At which share of Sn replaced by Si does the lattice parameter a of K2SnO3 (Pnma) come to 5.69 Å, within 0.04 Å? This is determined with PBEsol in VASP 6.6.1. Runs exist for 0, 25, 50, 75 and 100 % and for no other setting.

We start at 75 %, which gives 5.19 Å. This falls short of the target, and a single point does not show which way to move. A run at 25 % gives 5.58 Å. A straight line through the last two runs reaches the target at about 11 %. The nearest available setting, 0 %, gives 5.77 Å. The search ends without a match: 0 % and 25 % are adjacent settings whose results bracket 5.69 Å, but both lie outside the tolerance. 0 % comes closest, at 5.77 Å, and a straight line between the two results meets the target near 11 %.